To find which of 12 crystals that contain tantalum had a density of states near the Fermi level of 0.49 states/eV per atom (tolerance 0.01 states/eV per atom), I calculated the density of states near the Fermi level candidate by candidate using GPAW 26.7.0 with PBEsol. Earlier calculations had given the mean nearest-neighbour distance for every candidate, listed below.

| candidate | mean nearest-neighbour distance (Å) |
|---|---|
| TaAl2Pt (I4/mmm) | 2.7926 |
| HfTa2N3 (P-3m1) | 2.2018 |
| TaZnO3 (cubic perovskite) | 2.1419 |
| TaNbRe2 (C2/m) | 2.7284 |
| TaRuGe (P-6m2) | 2.5855 |
| Ta2CoCuSn2 (P3m1) | 2.6141 |
| TaAlCuAg (P4mm) | 2.6379 |
| TaCuS3 (Amm2) | 2.3341 |
| TaSiP (P4/nmm) | 2.5391 |
| Ta3Ga2 (P4/mbm) | 2.5596 |
| Zr2HfTaSi4 (Pmmm) | 2.6676 |
| TaB2 (P6/mmm) | 1.9968 |

In earlier results for crystals that contain tantalum, the density of states near the Fermi level was mostly higher when the mean nearest-neighbour distance was larger, which I used to pick the next candidate.

My first pick was TaNbRe2, with a result of 0.56 states/eV per atom. Too high, so I moved to a smaller mean nearest-neighbour distance and tried Ta2CoCuSn2, whose mean nearest-neighbour distance is 2.6141 Å. The result was 0.74 states/eV per atom. The step to Ta2CoCuSn2 led away from the target, against expectation, so the mean nearest-neighbour distance did not tell the whole story. The search continued. Since the value was too high, I went for HfTa2N3, with a smaller mean nearest-neighbour distance of 2.2018 Å. It came out at 0.37 states/eV per atom. Joining the last two results with a straight line gave about 2.3355 Å for the mean nearest-neighbour distance needed. I picked TaCuS3 (2.3341 Å), the nearest one left, and got 0.41 states/eV per atom. The last two points, on a straight line, pointed to a mean nearest-neighbour distance of about 2.5987 Å. Among the remaining crystals, TaRuGe with 2.5855 Å was closest. It gave 0.50 states/eV per atom. That was within the tolerance of the target, so this crystal was the one I was looking for.